I ask which of 13 crystals with the zinc-blende structure that contain selenium has a density of 9.891 g/cm³, within 0.300 g/cm³, and calculate the density for one candidate at a time with PBE in the unnamed plane-wave code. The table below gives the known mean atomic mass of all candidates.

| candidate | mean atomic mass (u) |
|---|---|
| ZnSe | 72.18 |
| SnSe | 98.84 |
| MgSe | 51.64 |
| SeS | 55.52 |
| IrSe | 135.60 |
| CaSe | 59.52 |
| PtSe | 137.03 |
| RuSe | 90.02 |
| PbSe | 143.09 |
| WSe | 131.41 |
| HgSe | 139.78 |
| SiSe | 53.53 |
| GeSe | 75.80 |

In earlier results for crystals with the zinc-blende structure that contain selenium, crystals with a higher mean atomic mass mostly had a higher density. I rely on this when picking the next candidate.

For RuSe, the first candidate, the result is 7.172 g/cm³.

That is too low, so I turn to a crystal with a higher mean atomic mass: WSe, whose mean atomic mass is 131.41 u. It gives 9.537 g/cm³.

From the last two results, a straight line points to a mean atomic mass of about 137.61 u. I take PtSe, whose mean atomic mass of 137.03 u is the closest remaining, and get 9.842 g/cm³.

So this is the crystal the search was meant to find.